Selecting among crystals of space group C2/m by their effective hole masses

This search targets an effective hole mass of 0.572 mₑ (within 0.050 mₑ) among 8 crystals of space group C2/m. I calculate candidates one by one with PBEsol in the unnamed code.

From earlier calculations, I have the following values of band gap for the candidates.

```
candidate    band gap (eV)
K2WO4                  4.6
Ca2Mg4Te3S3            1.4
Sc6InN7                0.5
Sc4AlInN6              0.9
Cs2CuAuO2              1.2
Y2Sc2InN5              0.7
Ba3MoO6                2.0
MgZn2C3N6              2.3
```

In earlier results for crystals of space group C2/m, candidates with a larger band gap mostly showed a larger effective hole mass. I choose the next candidate accordingly.

Sc4AlInN6 is calculated first and gives 0.493 mₑ. The result falls short of the target. I therefore choose Cs2CuAuO2, whose band gap is larger at 1.2 eV, and obtain 0.541 mₑ. This crystal matches the target of 0.572 mₑ within the tolerance, so it is the one I was looking for. The search took two runs.